**Determination of the pressure at which KLaTiO4 (P4/nmm) attains a specified mean nearest-neighbour distance**

For KLaTiO4 (P4/nmm), runs with LDA in CP2K were used to locate the pressure that gives a mean nearest-neighbour distance of 2.061 Å ± 0.002 Å. Calculations are available only at the following settings: 0, 2.5, 5 and 7.5 GPa.

The run at 0 GPa, the first of the series, gives 2.098 Å. As pressure usually brings the atoms closer together, and the value obtained so far was too high, the search continued with 5 GPa. The result was 2.071 Å.

A linear estimate from the last two results places the target near 6.9 GPa. The closest setting, 7.5 GPa, gives 2.060 Å. This is within the tolerance, and the search ends here.